Which biaxial strain in the (0001) plane yields a minimum direct gap of 1.813 eV (within 0.004 eV) for Ag2BrCl (R-3m)? We answer with GFN1-xTB calculations in tblite 0.8.0. Only -3, -1.5, 0, +1.5 and +3 % are available as settings for the runs.

We begin with 0 %. The result is 1.786 eV. That is too low, and one run does not show which way to go, so we try +1.5 %. It gives 1.748 eV. The linear estimate from the last two runs points to about −1.1 %. We run at −1.5 %, the closest available setting, and obtain 1.811 eV. The result meets the target 1.813 eV within the tolerance, and we stop here after three runs.